We look for the biaxial strain in the (0001) plane that brings the strain normal to the plane of ZnCuSe2 (R3m) to 0.97 %, within 0.20 %, using r2SCAN calculations in VASP 6.6.1. The accessible settings are limited to -2, -1, +1 and +2 %.

The first run, at +1 %, gives -0.86 %. The result so far is too low. As a crystal that is stretched in a plane usually gets thinner across it, the search moves to -1 %, which yields 0.85 %. That is within the tolerance. The search stops here, after two runs.